**Search for a given volume per atom in crystals that contain phosphorus**

Question: which of 12 crystals that contain phosphorus has a volume per atom of 16.4 Å³, within 0.8 Å³? The volume per atom is calculated with SevenNet-l3i5 in SevenNet, one candidate at a time. The table gives the known mean atomic mass for every candidate.

```
candidate             mean atomic mass (u)
BP (WC type)                          20.9
AlPO4 (I-4)                           20.3
K3P (Fm-3m)                           37.1
AlGa3In4As2P6 (Pm)                    64.4
Ga4Sb2AsP (Pm)                        78.5
SrCa2P2 (P-3m1)                       45.9
Ba2PCl (R-3m)                         85.3
AlInAsP (I2_12_12_1)                  61.9
Ga8AsP7 (R3)                          53.1
AlGa2InSb2AsP (Cm)                    78.8
NbP (WC type)                         61.9
Zn2P2O7 (C2/m)                        27.7
```

The choice is guided by earlier results for crystals that contain phosphorus: a higher mean atomic mass has mostly come with a larger volume per atom.

First candidate: AlGa2InSb2AsP, with a volume per atom of 27.1 Å³.

The result is too high. Next comes SrCa2P2, whose mean atomic mass is lower (45.9 u). It gives 28.8 Å³.

Moving away from the target, SrCa2P2 shows that mean atomic mass is not the only factor. The search goes on. To come down, the next choice is AlPO4, whose mean atomic mass of 20.3 u is lower. It gives 16.3 Å³.

The result meets the target of 16.4 Å³, which ends the search with this crystal.